Finding the biaxial strain in the (001) plane that gives Si3Ge (P-4m2) the wanted density

For Si3Ge (P-4m2), the task is to tune the biaxial strain in the (001) plane until the density is 3.160 g/cm³ to within 0.009 g/cm³. The calculations were done with PBEsol in CP2K 2026.2. We can only run at -4.5, -3, -1.5 and 0 %, which means the closest match among those is the best we can report.

At 0 %, the first calculation comes out at 3.095 g/cm³.

As the value is too low and stretching a crystal usually lowers its density, the search shifts to -1.5 %. That run gave 3.155 g/cm³.

This one is inside the tolerance, which ends the search.